The search is among 11 crystals that contain oxygen. The target is an electronic permittivity of 5.51, within 0.09. Calculations are made singly, with LDA in Quantum ESPRESSO 7.5. Before these calculations, the structures had been relaxed with PBE.

For each candidate, band gap has already been calculated. The results are given in the table.

| candidate | structure | band gap (eV) |
|---|---|---|
| Y2O3 | P-3m1 | 4.04 |
| YAuO2 | P6_3/mmc | 2.67 |
| La2O3 | P-3m1 | 3.75 |
| BaTiO3 | R3m | 2.54 |
| SrTiO3 | cubic perovskite | 1.76 |
| MgZnO2 | R-3m | 2.38 |
| BaZrO3 | cubic perovskite | 3.05 |
| HfO2 | P4_2/mnm | 3.80 |
| HfO2 | I4_1/amd | 4.38 |
| HfO2 | P4_2/nmc | 4.58 |
| BaTiO3 | cubic perovskite | 1.67 |

Earlier results for crystals that contain oxygen show that those with a larger band gap mostly have a lower electronic permittivity. This is used to guide the choice.

The search begins with BaTiO3 (cubic perovskite). It gives 6.85.

The result is too high. A larger band gap is therefore sought. BaZrO3 is chosen (3.05 eV), and it gives 4.92.

From a straight line through the last two results, about 2.63 eV is expected for the band gap. YAuO2 is nearest among those left, with 2.67 eV. It gives 5.54.

With this crystal, the search is complete after three runs.